The volume per atom of LiLaRu2O6 (P4/mmm) and the pressure needed to hit the target

The question was what pressure brings the volume per atom of LiLaRu2O6 (P4/mmm) to 11.5 Å³, give or take 0.1 Å³. I searched for the answer with PBE in VASP 6.6.1. Any run I do has to be at one of 0, 5, 10 and 20 GPa, as no other settings are possible.

I started at 0 GPa and got 12.1 Å³.

The last result was too high, and since pressure lowers the volume per atom, 10 GPa was the sensible next setting. That run gave 11.5 Å³.

That falls within the tolerance, so I did not need further runs. It took two runs in all.